We search among 14 films that contain titanium for one with a density of states near the Fermi level of 0.88 states/eV per atom. A difference of 0.03 states/eV per atom is allowed. Each candidate is calculated in turn with r2SCAN in VASP 6.6.1.

Earlier calculations give the mean nearest-neighbour distance of each candidate. The table below lists them.

```
candidate         crystal structure                    film  mean nearest-neighbour distance (Å)
Ti3MoN2(010)                   Imm2                   4.2 Å                                2.012
TiAlNi2(110)                Heusler                   6.2 Å                                2.452
TiCu2AgW(110)                  I4mm                   5.7 Å                                2.608
TiAlN2(11-20)                  R-3m                   4.3 Å                                2.018
ZrHf3Ti2N6(100)                C2/m                   4.7 Å                                2.140
HfTiN2(100)                    C2/m                  13.9 Å                                2.093
Ti5Te2Se3(11-20)                  –  8 Å, Te at the surface                                2.530
TiAl(101)                    P4/mmm                   6.9 Å                                2.767
HfTiSi2(010)                 P2_1/m                   3.7 Å                                2.525
TiNbN2(001)                I4_1/amd                  10.7 Å                                2.106
ZrTiSi3Ge(100)                   C2                   8.7 Å                                2.514
HfTi3N2(010)                   Amm2                   6.9 Å                                2.063
TiTaRu2(110)                 P4/mmm                   4.3 Å                                2.560
TiCu(001)                    P4/nmm                  17.5 Å                                2.576
```

The mean nearest-neighbour distance helps us here. In earlier results for films that contain titanium, crystals with a larger mean nearest-neighbour distance mostly also had a higher density of states near the Fermi level.

We begin with HfTiSi2(010) and obtain 0.59 states/eV per atom.

This is too low. So we pick a crystal with a larger mean nearest-neighbour distance: TiAl(101), with 2.767 Å. It gives 1.17 states/eV per atom.

The straight line through the last two results reaches the target at a mean nearest-neighbour distance of about 2.646 Å, and TiCu2AgW(110) (2.608 Å) is closest among those left. It gives 1.16 states/eV per atom.

This lies above the target. So we move to a smaller mean nearest-neighbour distance. Ti5Te2Se3(11-20) has 2.530 Å and gives 0.80 states/eV per atom.

Linear estimate puts the mean nearest-neighbour distance at about 2.547 Å, so TiTaRu2(110) (2.560 Å) is next. It gives 0.76 states/eV per atom.

Against the rule of thumb, TiTaRu2(110) takes us away from the target. The mean nearest-neighbour distance is not the only factor. The search continues. Being below the target, this calls for a larger mean nearest-neighbour distance. TiCu(001), at 2.576 Å, gives 0.88 states/eV per atom.

This is the crystal we want. It took six runs to find it.